Among 8 films that contain platinum, the workflow seeks one with a maximum atomic spin moment within 0.090 μB of 2.926 μB, calculating the maximum atomic spin moment with WC in SIESTA 5.4.2 for one candidate at a time. The structures were relaxed beforehand with PBEsol.

From earlier calculations, the candidates have the following values of density of states near the Fermi level:

```
candidate       crystal structure    film  DOS within 0.2 eV of the Fermi level (states/eV per atom)
FePt(11-20)                  R-3m   8.1 Å                                                      0.883
Fe2Ni3Pt(110)              P4/mmm   5.4 Å                                                      1.214
NiPt2(0001)             CdI2 type  12.9 Å                                                      1.495
NiPt(110)                  P4/mmm   7.6 Å                                                      1.607
Fe2PdPt(110)                 Pmmm   8.7 Å                                                      0.876
Fe3Pt(111)             Cu3Au type   8.5 Å                                                      1.145
CrPtTe2(11-20)              P-3m1   6.2 Å                                                      0.645
Fe2CoPt(001)                 Cmcm   4.1 Å                                                      0.793
```

Earlier results for films that contain platinum indicate that those with a higher density of states near the Fermi level mostly have a smaller maximum atomic spin moment, and the search uses this. The search starts with CrPtTe2(11-20), whose maximum atomic spin moment comes out as 3.659 μB. Too high. A candidate with a higher density of states near the Fermi level is next, FePt(11-20) (0.883 states/eV per atom), which gives 3.168 μB. Next, with a higher density of states near the Fermi level: Fe3Pt(111) (1.145 states/eV per atom), giving 2.902 μB. This crystal is the one sought, and the search ends.